Matching a chosen change in volume per atom within point defects in crystals that contain molybdenum

A change in volume per atom of −0.726 %, to within 0.100 %, is wanted from among 15 point defects in crystals that contain molybdenum. The change in volume per atom is worked out in GPAW with PBE+D3(BJ), one crystal at a time. From earlier calculations, the candidates have the following values of distance to the site's neighbours.

```
candidate,crystal structure,defect,mean distance to neighbours (Å)
NbMoTe2Se2,P-6m2,25% V,2.535
MoTeS,P6_3mc,"Sb-doped, cell of 24 atoms",2.815
WMo3Se8,P-6m2,"Ta-doped, cell of 36 atoms",2.562
W3MoSeS7,P3m1,"Sb-doped, cell of 48 atoms",2.772
TaMoSeS3,P3m1,"Re-doped, cell of 24 atoms",2.403
WMoSe4,P-6m2,"V-doped, −1.2% biaxial strain in the (0001) plane, cell of 24 atoms",2.471
VMoSeS3,P3m1,"Ga-doped, cell of 24 atoms",2.515
MoS2,P6_3/mmc,"P-doped, +1.5% biaxial strain in the (0001) plane, cell of 24 atoms",2.418
MoTeSe,Pmma,"In-doped, cell of 24 atoms",2.861
TaMoS4,P-6m2,25% Sb,2.597
Nb2Mo2Se3S5,P3m1,16.7% Sb,2.995
Mo4Te3SeS4,P3m1,25% Cl,2.554
ReMoTeS3,P3m1,"Sb-doped, cell of 24 atoms",2.793
WMoTeS3,P-6m2,"Br-doped, cell of 36 atoms",2.643
Mo2SeS3,Cm,25% Ta,2.478
```

For point defects in crystals that contain molybdenum, earlier results link a larger distance to the site's neighbours with a larger change in volume per atom in most cases. That trend steers the choice of candidate.

For Mo4Te3SeS4 with 25% Cl, the first candidate, the change in volume per atom is 0.923 %.

That is too high, so next comes a crystal with a smaller distance to the site's neighbours: Re-doped TaMoSeS3, at 2.403 Å. It gives −1.155 %.

A straight line through the two latest results meets the target at a distance to the site's neighbours of about 2.434 Å. P-doped MoS2 (2.418 Å) is the nearest still untried, and it gives −1.764 %.

For P-doped MoS2, the result moved away from the target rather than towards it. Distance to the site's neighbours is therefore not the whole story. The search continues. Since the value is too low, NbMoTe2Se2 with 25% V is chosen for its larger distance to the site's neighbours of 2.535 Å. Its result is −0.717 %.

This crystal is the one sought. The search is complete after four runs.